The aim is to find, among 8 crystals that contain vanadium, one whose formation energy is -0.347 eV/atom within 0.040 eV/atom. Candidates are done one at a time, with PBE in CP2K.

The table below gives the mean nearest-neighbour distance of each candidate, taken from earlier calculations.

```
candidate            mean nearest-neighbour distance (Å)
VGe2Pb (R3m)                                        2.69
ZrTi2VSi2Ge2 (Pmm2)                                 2.59
TiVGe4 (F222)                                       2.61
Ca2ScVO6 (P2_1/c)                                   2.00
Ta2Nb3VC6 (C2/m)                                    2.19
VIr3O8 (C2/m)                                       1.95
ScVSbP (P6_3mc)                                     2.53
V6PN2 (P-31m)                                       2.04
```

Among crystals that contain vanadium, those with a larger mean nearest-neighbour distance mostly have a higher formation energy. Earlier results show this. The search uses it.

The first candidate is ScVSbP. Its formation energy comes out at -0.823 eV/atom. This is below the target. A candidate with a larger mean nearest-neighbour distance is needed, and VGe2Pb (2.69 Å) is chosen. It gives 0.326 eV/atom. A straight line through the last two results reaches the target at a mean nearest-neighbour distance near 2.60 Å. The closest candidate still left is TiVGe4 (2.61 Å), which gives -0.248 eV/atom. By a straight line through the last two results, the target lies near a mean nearest-neighbour distance of 2.60 Å. ZrTi2VSi2Ge2 comes closest among the rest (2.59 Å) and gives -0.422 eV/atom. Nothing was found in four runs. By the search rule and the results so far, the mean nearest-neighbour distance of the wanted crystal lies between 2.59 Å and 2.61 Å. No candidate left to try falls there. The closest was ZrTi2VSi2Ge2's, -0.422 eV/atom.